# Searching crystals of space group R3m for a given minimum direct gap

The question now is which of 11 crystals of space group R3m has a minimum direct gap of 0.619 eV, to within 0.100 eV. I calculate the minimum direct gap with PBEsol in SIESTA, one candidate at a time. From earlier calculations I already know the volume per atom of each candidate:

```
candidate	volume per atom (Å³)
NaHO	9.8
KHO	14.4
Mg3Cd2Se2S3	25.4
LiHO	7.5
Cd3HgTe4	33.7
MgZnTe2	31.3
Al3In2N5	12.5
KNO3	14.6
CdSe	28.4
Mg3Cd2Te2Se3	29.9
Cd5Te4S	32.4
```

Within crystals of space group R3m, earlier results point to a trend: the volume per atom and the minimum direct gap mostly move in opposite directions. I choose the next candidate with this in mind. For KNO3, the first candidate, I find 2.825 eV. Too high, then. I move to Mg3Cd2Te2Se3, whose volume per atom is larger at 29.9 Å³, and get 0.640 eV. The result lies within the tolerance of the target, which makes this the crystal I wanted.